**Determination of the biaxial strain in the (001) plane at which Y3Sc4N7 (Cm) attains a target density**

For Y3Sc4N7 (Cm), the biaxial strain in the (001) plane giving a density of 5.158 g/cm³, with a tolerance of 0.010 g/cm³, was searched for. The calculations were carried out at the PBE level using Quantum ESPRESSO. Only the settings -3, -2, -1 and 0 % can be used for the runs.

The starting point was 0 %, for which 5.002 g/cm³ was found.

A value that is too low has been obtained up to this point. Since stretching a crystal usually lowers its density, the setting -2 % is selected next, and the result is 5.158 g/cm³.

The tolerance is met, and the search is concluded with two runs in total.